### Finding the strain along [100] under uniaxial stress at which NbMoSi2Ge2 (F222) reaches a set volume per atom

Task: set the strain along [100] under uniaxial stress so that the volume per atom of NbMoSi2Ge2 (F222) is 14.85 Å³, within 0.01 Å³. Method: r2SCAN. Program: VASP 6.6.1. Only the settings -2.25, -1.5, -0.75 and 0 % can be computed.

The search starts at -0.75 %. The result is 14.87 Å³. Result so far: too high. From physics, stretching a crystal usually gives it more volume. The search therefore continues with -2.25 %, which gives 14.76 Å³. The target lies between the results at -2.25 % and -0.75 %. The next run is at -1.5 %, between them. It gives 14.81 Å³. No setting meets the tolerance. The neighbouring settings -1.5 % and -0.75 % give results on either side of 14.85 Å³. Neither is close enough. The closest is -0.75 %, with 14.87 Å³. A straight line between the two results reaches 14.85 Å³ at about -1.00 %.